Which of 13 crystals of space group C2 that contain selenium has a density of 5.97 g/cm³, to within 0.06 g/cm³? We calculate the density one candidate at a time with rev-vdW-DF2 in VASP. Below, each candidate is shown with its mean atomic mass, which is known beforehand.

| candidate | mean atomic mass (u) |
|---|---|
| MnGeP2Se6 | 66.33 |
| LiVP2Se6 | 59.37 |
| PtSnP2Se6 | 84.96 |
| NiSnP2Se6 | 71.32 |
| NiRhAs2Se6 | 78.53 |
| NiSiP2Se6 | 62.26 |
| AgMoP2Se6 | 73.96 |
| VCuP2Se6 | 65.03 |
| Ti2MoSn2Se10 | 81.25 |
| TiNiP2Se6 | 64.23 |
| NiGeP2Se6 | 66.71 |
| Pt2SnSe4S2 | 98.76 |
| CrNiAs2Se6 | 73.44 |

Earlier work on crystals of space group C2 that contain selenium shows that their densities mostly grow with their mean atomic masses, so the mean atomic mass of a candidate is a fair guide to its density.

The first candidate is CrNiAs2Se6, and its density comes out as 5.55 g/cm³. This is too low, so we go to a crystal with a higher mean atomic mass: NiRhAs2Se6, whose mean atomic mass is 78.53 u. It gives 5.97 g/cm³. This crystal meets the target of 5.97 g/cm³, so the search stops after two runs.